Which of 9 bismuth-doped crystals has a change in volume per atom of 4.01 %, within 0.10 %? The change in volume per atom is calculated for one candidate at a time, with PBEsol in the unnamed code. Earlier calculations provide the distance to the site's neighbours of every candidate. The values are shown below.

```
candidate	crystal structure	defect	mean distance to neighbours (Å)
CaRu4Sn6	I-42m	Bi-doped, cell of 33 atoms	2.692
MnSnO3	R3c	Bi-doped, cell of 40 atoms	2.323
Sn4Pb2Se3S3	Pm	Bi-doped, cell of 24 atoms	3.059
CdCu2SiTe4	I-42m	Bi-doped, cell of 32 atoms	2.681
SiO2	P3_221	Bi-doped, cell of 27 atoms	2.098
Co3Ni2Si10	C2/m	Bi-doped, cell of 45 atoms	2.482
Ti3Nb2CN4	Cm	Bi-doped, cell of 30 atoms	2.321
MgAu2Sn2Pb	R3m	Bi-doped, cell of 24 atoms	3.229
HfNb3Mo2N6	P3m1	Bi-doped, cell of 48 atoms	2.367
```

Among bismuth-doped crystals, a larger distance to the site's neighbours has mostly been found together with a smaller change in volume per atom in earlier results, and the selection was guided accordingly. Bi-doped MnSnO3 is calculated first. A change in volume per atom of 1.14 % is obtained. With the result too low, Bi-doped SiO2 is taken next, as its distance to the site's neighbours of 2.098 Å is smaller. It gives 6.85 %. The straight line through the two latest results indicates a distance to the site's neighbours of about 2.210 Å. Among those left, Bi-doped Ti3Nb2CN4, at 2.321 Å, is nearest. It yields 3.71 %. For the distance to the site's neighbours, the data obtained so far and the rule guiding the search place the wanted crystal between 2.098 Å and 2.321 Å. No untried candidate is found in this range, and the search is therefore closed without a match. Across three runs, the result nearest to 4.01 % was recorded for Bi-doped Ti3Nb2CN4, at 3.71 %.